**Which biaxial strain in the (001) plane gives Ti3VC2N2 (Cm) the right mean nearest-neighbour distance**

We want to find the biaxial strain in the (001) plane at which Ti3VC2N2 (Cm) has a mean nearest-neighbour distance of 2.0866 Å, give or take 0.0020 Å. To get there, we run PET-MAD-S 1.6 in UPET 0.3.1. Keep in mind that the choices are -3.6, -2.4, -1.2 and 0 %. We can't do a run at any other setting.

Our first run is at 0 %, and it comes out at 2.0962 Å.

So far the result is too high. The physics helps here: stretching a crystal usually moves its atoms apart. Following that, we pick -2.4 %, which comes out at 2.0715 Å.

A linear estimate based on the last two runs says about -0.9 %. The nearest setting we have is -1.2 %, giving 2.0878 Å.

This is close enough to 2.0866 Å, within the tolerance, so the search is done after three runs.

For reference, this is the full list of runs, kept in the order we ran them.

\begin{tabular}{lr}
\hline
strain (\%) & mean nearest-neighbour distance (Å) \\
\hline
0 & 2.0962 \\
-2.4 & 2.0715 \\
-1.2 & 2.0878 \\
\hline
\end{tabular}